Runs with SCC-DFTB in DFTB+ were made to find the pressure at which Si (P6_3/mmc) had a minimum direct gap of 2.0 eV, within 0.1 eV. The set of settings at which runs could be made was restricted to 0, 2, 4 and 8 GPa.

The search began at 0 GPa, which gave 1.3 eV. A value that was too low came from the first run, which had used the setting at the end of the range. The search therefore continued with 2 GPa on the only side left, and this run gave 1.5 eV.

From the last two runs, a linear estimate placed the target near 7.0 GPa. The nearest available setting, 8 GPa, gave 2.0 eV. This was within the tolerance of the target, and the search ended after three runs.